Using GPAW with PBEsol, several runs were made to find the biaxial strain in the (001) plane at which RbMnF3 (cubic perovskite) has a density of 4.353 g/cm³, allowing a difference of 0.010 g/cm³. No settings other than -4.5, -3, -1.5 and 0 % can be used in the calculations.

Starting at -1.5 %, the calculated value is 4.428 g/cm³. At this stage the value is too high. Since stretching a crystal usually lowers its density, the search moved to 0 %, and the calculation there gave 4.349 g/cm³. With this value inside the tolerance, the search is finished.